At which share of Ti replaced by Sn does the lattice parameter a of TiSeS (single layer) reach 3.67 Å, within 0.02 Å? I answer this with PBEsol calculations in GPAW 26.7.0. Available settings: 0, 33.3, 66.7 and 100 %. Calculations at other settings are not possible.

At 33.3 %, the result is 3.55 Å. This is too low. A single run does not tell me the direction, so I add a run at 100 % and get 3.72 Å. A linear estimate from the two latest runs gives about 80 %. The closest setting I can use is 66.7 %. It gives 3.67 Å. That is within the tolerance, so the search ends here.